We want the pressure at which TaC (rock salt) has a density of 14.67 g/cm³, within 0.04 g/cm³. To find it, runs are made with CHGNet 0.3.0 in the chgnet package. The choice of settings is limited to 0, 4, 8, 12 and 16 GPa, and no further values can be calculated.

We begin at 12 GPa, which gives 14.86 g/cm³. The value so far is too high. Since pressure raises the density, the next setting to try is 4 GPa, which gives 14.44 g/cm³. Drawing a straight line through the last two results, we expect the target at about 8.4 GPa. The nearest setting we can use is 8 GPa. It gives 14.66 g/cm³. The result falls within the tolerance, so no further runs are needed. In all, three runs were made.